## Searching among crystals of space group P-31m for a set value of volume per atom

We look for a crystal among 12 crystals of space group P-31m whose volume per atom is 13.8 Å³, to within 0.4 Å³. Each candidate is calculated in turn, using PBEsol in Quantum ESPRESSO. Below, the candidates are listed with their known mean atomic mass.

| candidate | mean atomic mass (u) |
|---|---|
| CdSn2Cl6 | 62.50 |
| BaSb2O6 | 52.98 |
| SrSb2O6 | 47.46 |
| CrAs2O6 | 33.09 |
| CaPbSb4O12 | 51.46 |
| Mo2C | 67.97 |
| CdP2O6 | 30.04 |
| CuAuSn2 | 124.48 |
| SnSb2O6 | 50.91 |
| PdAs2O6 | 39.14 |
| CaSb2O6 | 42.18 |
| AlGaCu2O4 | 35.97 |

Earlier results for crystals of space group P-31m show that those with a higher mean atomic mass mostly have a larger volume per atom. This trend guides the choice of candidates. The search begins with CdP2O6, which gives a volume per atom of 9.8 Å³. This is too low. A crystal with a higher mean atomic mass is next: SnSb2O6, with 50.91 u. It gives 14.3 Å³. A straight line through the last two results puts the target at a mean atomic mass of about 48.59 u. Of the crystals left, SrSb2O6 comes nearest with 47.46 u, and it gives 14.6 Å³. SrSb2O6 does not follow the rule of thumb. Its result lies further from the target, so other factors besides mean atomic mass matter. A lower mean atomic mass should lower the result, so PdAs2O6 (39.14 u) is calculated next, giving 10.6 Å³. The target is estimated at a mean atomic mass of about 45.80 u by a straight line through the last two points, and CaSb2O6, with 42.18 u, is the closest remaining choice. It gives 13.5 Å³. This crystal fulfils the target of 13.8 Å³. The search is complete.